Search across films with (11-20) faces for a given electron affinity

Which of the 10 films with (11-20) faces has an electron affinity of 3.56 eV, to within 0.05 eV? The electron affinity is calculated for one candidate at a time with LDA in SIESTA 5.4.2. The crystal structures were relaxed beforehand with PBE.

Each candidate's band gap has already been calculated. The values are summarised in the table below.

```json
[
  {"candidate": "InAlN2(11-20)", "crystal structure": "P3m1", "film": "5.0 Å", "band gap (eV)": 0.6},
  {"candidate": "GaAlN2(11-20)", "crystal structure": "R3m", "film": "7.9 Å", "band gap (eV)": 1.8},
  {"candidate": "Ga5As4P(11-20)", "crystal structure": "R3m", "film": "4.0 Å", "band gap (eV)": 1.6},
  {"candidate": "Si2GeSn(11-20)", "crystal structure": "R3m", "film": "8.2 Å, H-capped", "band gap (eV)": 1.1},
  {"candidate": "Zn2Hg3Te3Se2(11-20)", "crystal structure": "R3m", "film": "4.5 Å", "band gap (eV)": 1.9},
  {"candidate": "Ga5SbAs2P2(11-20)", "crystal structure": "R3m", "film": "6.1 Å", "band gap (eV)": 0.3},
  {"candidate": "ZnSnO3(11-20)", "crystal structure": "R3c", "film": "8.0 Å", "band gap (eV)": 0.8},
  {"candidate": "MgZnO2(11-20)", "crystal structure": "P3m1", "film": "4.9 Å", "band gap (eV)": 2.2},
  {"candidate": "SiGeSn2(11-20)", "crystal structure": "P3m1", "film": "8.6 Å, H-capped", "band gap (eV)": 0.9},
  {"candidate": "Cd2SeS(11-20)", "crystal structure": "P3m1", "film": "6.4 Å", "band gap (eV)": 1.9}
]
```

The choice of candidate is guided by earlier results for films with (11-20) faces: in these, the band gap and electron affinity mostly move in opposite directions, so a larger band gap points to a smaller electron affinity.

The search starts with Zn2Hg3Te3Se2(11-20). Its electron affinity comes out at 3.73 eV.

The result lies above the target. We therefore move to a larger band gap and try MgZnO2(11-20) (2.2 eV), which gives 3.60 eV.

This is the crystal the search was looking for, so it ends here.